**Search over biaxial strain in the (001) plane for a target volume per atom in Fe3Co2Ni7 (Pmmm)**

We search for the biaxial strain in the (001) plane at which the volume per atom of Fe3Co2Ni7 (Pmmm) reaches 10.97 Å³ within 0.01 Å³, computing each run with EAM in LAMMPS. Runs are possible only at -3, -2, -1 and 0 %, and the search therefore stays within this set.

At 0 %, the first calculation yields 11.13 Å³. So far the value is too high. We know that stretching a crystal usually gives it more volume. The next run therefore uses -1 % and returns 11.06 Å³.

The last two runs define a line that meets the target at roughly -2.3 %. We take the nearest setting, -2 %, and get 10.97 Å³. The value falls within the tolerance. We stop the search.